Biaxial strain in the (10-10) plane and the band gap of YScAl2O6 (P-3m1)

This section determines the biaxial strain in the (10-10) plane at which the band gap of YScAl2O6 (P-3m1) reaches 3.917 eV, within 0.010 eV, using PBEsol calculations in GPAW 26.7.0. Runs can be carried out at -2.4, -1.2, 0, +1.2 and +2.4 %, and at no other setting.

At 0 %, the initial run gives 3.865 eV. To learn which way to move from a value below the target, a second calculation is carried out at +1.2 %. It gives 3.798 eV. Following a straight line through the two latest results leads to about -0.9 %. The nearest setting, -1.2 %, produces 3.921 eV. The result therefore matches the target of 3.917 eV within the tolerance, and no further runs are needed.

The runs are summarized below in the sequence in which they were made.

```
strain (%)  band gap (eV)
0                   3.865
1.2                 3.798
-1.2                3.921
```